## Which of the crystals that contain lithium had the effective hole mass we wanted

The question was which of 12 crystals that contain lithium had an effective hole mass of 2.2 mₑ, within 0.1 mₑ. We calculated the effective hole mass one candidate at a time, with r2SCAN in the unnamed plane-wave code.

From earlier calculations we already had the minimum direct gap of each candidate, listed below.

```json
[
  {"candidate": "LiTa2AgS6 (R3)", "minimum direct gap (eV)": 1.248},
  {"candidate": "LiGa3As2Se2 (P-4m2)", "minimum direct gap (eV)": 1.225},
  {"candidate": "Li9Bi2Sb (Immm)", "minimum direct gap (eV)": 0.957},
  {"candidate": "Li2In2SeS3 (C2)", "minimum direct gap (eV)": 2.499},
  {"candidate": "Li2HgSiSe4 (I-42m)", "minimum direct gap (eV)": 1.748},
  {"candidate": "LiBiO3 (R-3)", "minimum direct gap (eV)": 1.949},
  {"candidate": "Li2TaAsO6 (R3)", "minimum direct gap (eV)": 3.939},
  {"candidate": "Sr6Li2SbAsO12 (R-3)", "minimum direct gap (eV)": 4.120},
  {"candidate": "Li3VTe4 (P-43m)", "minimum direct gap (eV)": 1.344},
  {"candidate": "LiBS2 (I-42d)", "minimum direct gap (eV)": 2.822},
  {"candidate": "LiNb2HO6 (R3)", "minimum direct gap (eV)": 3.693},
  {"candidate": "LiGaSeS (I2_12_12_1)", "minimum direct gap (eV)": 3.149}
]
```

Among crystals that contain lithium, earlier results showed a larger minimum direct gap mostly going with a larger effective hole mass, and that guided which candidate we picked.

1. First up was Li3VTe4. Its effective hole mass was 1.1 mₑ.
2. To bring the value up, the next pick had a larger minimum direct gap. It was LiBS2, whose minimum direct gap was 2.822 eV, and the result was 0.5 mₑ.
3. LiBS2 broke the rule of thumb and moved away from the target, so more than minimum direct gap was at play. The search went on. Since the result was below the target, we moved to a larger minimum direct gap and took Sr6Li2SbAsO12 (4.120 eV), which gave 2.1 mₑ.

So this crystal was the one, and the search ended.